The aim was to find which of 9 crystals of space group P4/mmm had a formation energy of -3.519 eV/atom, within 0.100 eV/atom. The formation energy was calculated for one candidate at a time with LDA in Quantum ESPRESSO 7.5.

Values of the mean nearest-neighbour distance were available from earlier calculations for all candidates. They are collected in the table below.

```
candidate   mean nearest-neighbour distance (Å)
Mg2GePBr3                                  2.67
KLiPb2Cl6                                  2.97
LiBr2F                                     2.35
Sr2TiNbO6                                  2.10
RbLiPb2Cl6                                 2.97
CsLiPb2Cl6                                 2.97
Sr2ZrTiO6                                  2.12
HgPd                                       2.81
YSc2N3                                     2.23
```

Earlier results for crystals of space group P4/mmm showed that those with a larger mean nearest-neighbour distance mostly had a higher formation energy. This guided the choice of candidates. CsLiPb2Cl6 was taken as the first candidate. Its formation energy was -1.416 eV/atom. The value exceeded the target, so the search moved to a smaller mean nearest-neighbour distance, taking YSc2N3 (2.23 Å). It gave -2.177 eV/atom. This was too high, so a crystal with a smaller mean nearest-neighbour distance came next: Sr2TiNbO6, with a mean nearest-neighbour distance of 2.10 Å. It gave -3.428 eV/atom. This crystal met the target of -3.519 eV/atom and was therefore the one sought.